Using VASP with PBEsol, we search for the strain along [001] under uniaxial stress that brings the transverse strain of Ga3AlN4 (Cm) to -0.32 % within 0.06 %. The accessible settings are restricted to -2.4, -1.2, +1.2 and +2.4 %.

At -2.4 %, the result is 0.61 %. With the value too high, the next step follows from physics: a crystal that is stretched in one direction usually shrinks across it. Hence +1.2 %, giving -0.29 %. This is within tolerance of the target, and no further runs are needed.